For ZrO2 (fluorite), I look for the pressure at which the minimum optical phonon frequency comes to 256 cm⁻¹, within 1 cm⁻¹, using PBEsol in VASP 6.6.1. The available runs cover 0, 2, 4 and 6 GPa, with nothing in between.

My first run is at 0 GPa. It gives 248 cm⁻¹. A value below the target came from the very first run, which used an extreme setting. Only the settings on the opposite side are left, and 4 GPa is tried next, giving 265 cm⁻¹. From the last two runs, a linear estimate gives about 1.9 GPa. The nearest available setting is 2 GPa, and there I get 256 cm⁻¹. It falls within the tolerance, which ends the search after three runs.